# A target mean nearest-neighbour distance for ReMo3Se3S5 (Pm) and the share of Se replaced by Te that yields it

This search concerns ReMo3Se3S5 (Pm). We want its mean nearest-neighbour distance to come to 2.448 Å, within 0.003 Å, by choosing the share of Se replaced by Te. Each setting is calculated with rev-vdW-DF2 in VASP 6.6.1. Settings in between cannot be run. The allowed settings are 0, 33.3, 66.7 and 100 %.

At 0 %, the first run gives 2.434 Å. The first run was made at an extreme setting. Its result was too low. That leaves only the settings on one side. The next choice is 33.3 %, which gives 2.450 Å. This value is close enough to the target. No further runs are needed. By interpolation between the runs, the value 2.448 Å lies at about 29.1 %.